## Band gap across films that contain scandium: searching for a target value

We have 8 films that contain scandium and want the one whose band gap is 0.322 eV, give or take 0.060 eV. Each candidate is calculated separately with PBEsol in VASP 6.6.1. Here are the mean nearest-neighbour distances of the candidates, taken from calculations done before:

```
candidate,crystal structure,film,mean nearest-neighbour distance (Å)
ScAlN2(110),P4/mmm,10.7 Å,2.079
Sc2AlIn2N5(100),C2/m,13.7 Å,2.134
Y2ScGaN4(11-20),–,"8 Å, Ga at the surface",2.029
MgSc6Al3Ag2(110),–,"7 Å, Ag at the surface",2.883
YScAlN3(11-20),P3m1,9.5 Å,2.045
Mg2Sc(10-10),P6_3/mmc,11.1 Å,3.146
Sc4AlN5(110),I4/mmm,8.8 Å,2.108
ScGaO3(100),C2/m,12.5 Å,1.884
```

Looking at earlier results for films that contain scandium, the ones with a larger mean nearest-neighbour distance mostly show a smaller band gap, so the mean nearest-neighbour distance serves as a guide in the choice.

First up is MgSc6Al3Ag2(110), with a band gap of 0.000 eV.

Too low. A smaller mean nearest-neighbour distance should help, so Sc2AlIn2N5(100) is next, with a mean nearest-neighbour distance of 2.134 Å, and it gives 0.000 eV.

That is too low, so the next candidate should have a smaller mean nearest-neighbour distance: YScAlN3(11-20), with 2.045 Å. It gives 0.905 eV.

The linear estimate through the last two runs is a mean nearest-neighbour distance near 2.102 Å. The best match left is Sc4AlN5(110), with 2.108 Å, giving 0.309 eV.

So this crystal is the one, found after four runs.